We look for the biaxial strain in its plane at which WMoS4 (single layer) has a band gap of 1.69 eV, within 0.02 eV, and run PBE calculations in CP2K to find it. Runs exist only at the following settings: -0.5, 0, +0.5 and +1 %.

The search begins at -0.5 %, which gives 1.80 eV.

A value that is too high at the outermost setting leaves only one direction open. The search therefore tries 0 % next and obtains 1.69 eV. With this result inside the tolerance, the search is complete.